## A wanted Debye temperature among crystals that contain barium: work so far

Among 8 crystals that contain barium, I am looking for one with a Debye temperature of 533 K, within 10 K. I calculate the Debye temperature one candidate at a time with RPBE in SIESTA 5.4.2. For every candidate I already have the mean atomic mass, given in this table.

| candidate | mean atomic mass (u) |
|---|---|
| Ba2TaAlO6 (Fm-3m) | 58 |
| BaAuBi (P6_3/mmc) | 181 |
| Ba2NbAlO6 (Fm-3m) | 49 |
| Ba2Hf2S3O3 (Fmmm) | 78 |
| Ba2AgAuBi2 (P-6m2) | 166 |
| BaAgBi (P6_3/mmc) | 151 |
| Ba2AgAuBi2 (P-3m1) | 166 |
| BaSrHfTiO6 (F-43m) | 55 |

I used a trend from earlier results for crystals that contain barium. Those with a higher mean atomic mass mostly have a lower Debye temperature.

I started with BaAuBi. Its Debye temperature comes out as 156 K. The value is too low. So the next pick is Ba2TaAlO6, whose mean atomic mass is lower, at 58 u. It gives 502 K. Since the result is too low, I moved to Ba2NbAlO6, whose mean atomic mass is lower at 49 u. The result is 538 K. This crystal is the one that matches the target of 533 K, so the search is complete.